At which biaxial strain in the (0001) plane does the volume per atom of Pb6As3P (R-3m) reach 32.598 Å³? We allow a tolerance of 0.010 Å³ and find the answer with PET-OMAD-S calculations in UPET 0.3.1. Only the following settings are open to us for calculations: 0, +0.5, +1 and +1.5 %. Any answer must come from one of these.

As a starting point we choose 0 %, and the calculation gives 32.394 Å³.
At this point the result is too low. Here a basic fact helps us: stretching a crystal usually gives it more volume. Following it, we choose +1 % for the next run and obtain 32.593 Å³.
We have reached 32.598 Å³ within the tolerance, and the search ends here.